The search covers 13 films that contain phosphorus for an electron affinity of 4.288 eV ± 0.040 eV. Each candidate is calculated separately with WC in GPAW. Crystal structures were relaxed beforehand with PBEsol.

The table lists the band gap of every candidate, taken from earlier calculations.

| candidate | crystal structure | film | band gap (eV) |
|---|---|---|---|
| Al2GaIn2P5(010) | Cm | 7.9 Å | 1.36 |
| Ga4AsPN2(11-20) | – | 7 Å, P at the surface | 0.65 |
| AlBPN(11-20) | R3m | 9.5 Å | 0.96 |
| GaIn2As2P(010) | Cm | 4.2 Å | 1.66 |
| InP(110) | zinc blende | 18.7 Å | 0.90 |
| BP(10-10) | wurtzite | 11.0 Å | 0.56 |
| AlIn3P4(11-20) | P3m1 | 10.2 Å | 1.47 |
| Ga3SbAsP(010) | Imm2 | 4.1 Å | 0.91 |
| AlP(11-20) | wurtzite | 5.8 Å | 1.25 |
| Al2Ga3AsP4(010) | Cm | 5.8 Å | 0.34 |
| B3AsP2(110) | – | 10 Å, As at the surface | 0.43 |
| AlGaInP3(11-20) | P3m1 | 4.0 Å | 1.98 |
| AlGaPN(010) | Cm | 5.2 Å | 1.27 |

Earlier results for films that contain phosphorus mostly pair a larger band gap with a smaller electron affinity. The next candidate is chosen on that basis. AlIn3P4(11-20) is calculated first and gives 3.922 eV. AlBPN(11-20) follows, chosen for its smaller band gap of 0.96 eV. Result: 4.093 eV. A straight line through the last two results puts the target at a band gap of about 0.38 eV. Closest among those left is Al2Ga3AsP4(010) (0.34 eV), which gives 5.114 eV. Linear estimate: band gap near 0.84 eV. The nearest remaining candidate, InP(110) at 0.90 eV, gives 4.260 eV. The result lies within the tolerance, so the search stops at this crystal.